To find a crystal with a density of states near the Fermi level of 1.2 states/eV per atom, within 0.1 states/eV per atom, among 12 crystals that contain cobalt, we calculate the density of states near the Fermi level of the candidates one by one, with PBE in SIESTA. Before choosing, we list the mean nearest-neighbour distance of each candidate, which earlier calculations have already provided.

| candidate | structure | mean nearest-neighbour distance (Å) |
|---|---|---|
| In2Co3 | R-3m | 2.54 |
| Co2NiCu | Cmmm | 2.46 |
| CoPt | CsCl type | 2.61 |
| TaCo3CuW | R3m | 2.48 |
| Co2NiPt3 | P-3m1 | 2.59 |
| CoNiPtSi6 | Imm2 | 2.36 |
| Al3Co2Ni | P-3m1 | 2.48 |
| CoPdRuSi6 | I4mm | 2.39 |
| Al2CoNi | P4/mmm | 2.48 |
| Fe2CoPd | Cmmm | 2.60 |
| LaCoO3 | Imma | 2.05 |
| CoRu | R-3m | 2.58 |

Among crystals that contain cobalt, a larger mean nearest-neighbour distance has mostly gone with a higher density of states near the Fermi level in earlier results. We use this to decide which candidate to try. The first candidate is CoPdRuSi6, and its density of states near the Fermi level comes out as 0.4 states/eV per atom. The value falls short, so we go to CoPt, whose mean nearest-neighbour distance of 2.61 Å is larger. We obtain 1.7 states/eV per atom. A straight line through the last two results puts the target at a mean nearest-neighbour distance of about 2.53 Å. Of the remaining candidates, In2Co3 comes nearest (2.54 Å), and it gives 1.2 states/eV per atom. This crystal satisfies the requirement, and we can stop after three runs.